Here is how I looked for the thickness of a film with (100) faces that brings the density of states near the Fermi level of LaNiSi (I4_1md) to 0.776 states/eV per atom, within 0.008 states/eV per atom. All runs used PBE in VASP. The setup allows runs at 4.2, 6.3, 8.4 and 10.5 Å, but not at any other setting.

I started at 6.3 Å, which gave 0.851 states/eV per atom. The value was above the target, so I added a run at 10.5 Å to see the direction. That gave 0.778 states/eV per atom. That was close enough, so the search ended after two runs.